To find the biaxial strain in the (0001) plane at which Si3Ge2Sn (P3m1) has a minimum direct gap of 0.52 eV (within 0.01 eV), calculations were run with GLLB-SC using GPAW. The crystal structures had been relaxed with r2SCAN before these calculations were made. The settings covered by the runs are -0.5, 0, +0.5 and +1 %. No other settings can be checked with this data.

The first run, at +1 %, gives 0.45 eV. The first run used a setting at one end of the available range, and its value came out too low. Only settings on one side of it remain, so the next run uses +0.5 %. It gives 0.52 eV. The result is within the tolerance, so the search stops here.